At which pressure does the maximum zone-centre phonon frequency without LO shift of SrTiO3 (cubic perovskite) reach 559.8 cm⁻¹, within 1.0 cm⁻¹? To answer this I ran calculations with LDA in Quantum ESPRESSO 7.5. As it stands, we can compute results at 0, 1.5, 3 and 4.5 GPa and at no other settings.

The calculation at 4.5 GPa, the first of the series, gave 585.8 cm⁻¹. With the extreme setting of the first run giving too high a result, every remaining candidate lay on a single side of it. Of these, 1.5 GPa was tried next, and the calculation returned 568.2 cm⁻¹. A linear estimate based on the last two runs gives about 0.1 GPa, so I took the nearest available setting, 0 GPa. It gave 559.2 cm⁻¹. With this result the target is met within the tolerance, after three runs.